## Finding the share of In replaced by Al that gives GaInSb2 (P3m1) a chosen density

This section searches for the share of In replaced by Al that brings the density of GaInSb2 (P3m1) to 5.313 g/cm³, to within 0.050 g/cm³, using PBEsol calculations in VASP 6.6.1. Runs are possible at 0, 33.3, 66.7 and 100 %, and not at any setting in between.

A first run is made at 66.7 %. It gives 5.152 g/cm³. The value is below the target, and a single run does not show which way to go. A second run at 33.3 % gives 5.403 g/cm³. The target of 5.313 g/cm³ falls between the results for 33.3 % and 66.7 %, which are adjacent settings, and neither result is close enough. Of the two, 33.3 % comes nearest with 5.403 g/cm³. Interpolating linearly, the target would be met at roughly 45 %.